### Search over biaxial strain in the (001) plane for a target mean nearest-neighbour distance of MnFe3B4 (Pm)

Goal: a mean nearest-neighbour distance of 1.9777 Å (tolerance 0.0020 Å) for MnFe3B4 (Pm), by adjusting the biaxial strain in the (001) plane. Method: PET-OMat-S in UPET. My runs are restricted to a fixed set of settings, namely -2, -1, 0, +1 and +2 %.

The first run, at 0 %, gave 1.9700 Å. The last value was too low. Because stretching a crystal usually moves its atoms apart, I chose +2 % for the next run, and it gave 1.9845 Å. The linear estimate from the two latest runs is +1.1 %. Taking the nearest setting, +1 %, I obtained 1.9781 Å. The result lies within the tolerance of the target, so no further runs are needed.